r2SCAN calculations in VASP are used to find at which biaxial strain in the (001) plane the density of Ti2NbMoO8 (C222) equals 4.748 g/cm³, within 0.010 g/cm³. The accessible settings are limited to -4.5, -3, -1.5 and 0 %, and no intermediate values can be run.

Starting at 0 %, the result is 4.633 g/cm³.

It is known that stretching a crystal usually lowers its density. With the current value too low, the search moves to -3 %, and the run returns 4.755 g/cm³.

This is within the tolerance of the target, and the search ends.

For exactly 4.748 g/cm³, interpolation between runs gives about -2.83 %.